## Which of the crystals of space group Im-3m that contain sulfur reaches a chosen density

The task is to find, among 11 crystals of space group Im-3m that contain sulfur, a crystal with a density of 5.765 g/cm³ within 0.100 g/cm³. We use PBE in VASP and treat the candidates one by one.

We know the mean atomic mass of all candidates in advance, as the table below shows.

```
candidate	mean atomic mass (u)
Tb4S	134
SiS2	31
GaS3	41
SnS4	49
Sn4S	101
LiS3	26
Ge3S	62
Si4S	29
Be3AgS4	33
Si3S	29
ZnS3	40
```

For crystals of space group Im-3m that contain sulfur, previous results indicate that mean atomic mass and density mostly rise together, so that a higher mean atomic mass points to a higher density. This serves as a guide in the search.

For Ge3S, our first candidate, the calculation yields 5.365 g/cm³. This result is too low, so we turn to a crystal with a higher mean atomic mass: Sn4S, whose mean atomic mass is 101 u. It gives 5.736 g/cm³. This crystal matches the target 5.765 g/cm³ and ends the search after two runs.